Selecting one of the crystals of space group P2_1/m by its bulk modulus

Among 10 crystals of space group P2_1/m, we seek one whose bulk modulus is 150 GPa, to within 2 GPa. Each candidate is calculated in turn with PET-OMat-S, using UPET. Earlier work has established the mean nearest-neighbour distance of all candidates. The values are as follows.

| candidate | mean nearest-neighbour distance (Å) |
|---|---|
| Ni3Si2Ge | 2.359 |
| HfNbSiGe | 2.591 |
| HfTiCo2Si2 | 2.418 |
| MgSb2 | 2.957 |
| NiPdSi2 | 2.351 |
| Sc2AlN3 | 2.150 |
| Pt2SiGe | 2.459 |
| Si2PbN4 | 1.793 |
| TaNbC | 2.193 |
| SiGeSnN4 | 1.816 |

The choice is guided by a tendency seen in earlier results for crystals of space group P2_1/m: a larger mean nearest-neighbour distance mostly goes with a lower bulk modulus. Starting with MgSb2, we obtain 33 GPa. Since the value is too low, the next candidate should have a smaller mean nearest-neighbour distance. We choose Sc2AlN3 (2.150 Å), which gives 206 GPa. From a linear estimate based on the last two results, the target should lie at a mean nearest-neighbour distance of about 2.411 Å. The nearest candidate left is HfTiCo2Si2 (2.418 Å), which gives 175 GPa. Joining the last two results by a straight line, we expect the target at a mean nearest-neighbour distance of roughly 2.634 Å. Among the candidates left, HfNbSiGe (2.591 Å) is nearest, and its result is 148 GPa. The result matches the target of 150 GPa within the tolerance, so this is the crystal we were looking for.